Sought: the biaxial strain in the (100) plane that gives ScGaInN3 (Cm) a strain normal to the plane of 0.731 % ± 0.200 %. Method: PET-OMAD-S. Program: UPET. Calculations are available only at -1.6, -0.8, +0.8 and +1.6 %.

The search begins at +1.6 % with a result of -1.516 %. It is known that a crystal that is stretched in a plane usually gets thinner across it. As the value so far is too low, the search continued with -0.8 %. The result was 0.756 %.

This satisfies the tolerance for the target value 0.731 %, and the search ends after two runs. Interpolation between the runs puts the exact value of 0.731 % at about -0.774 %.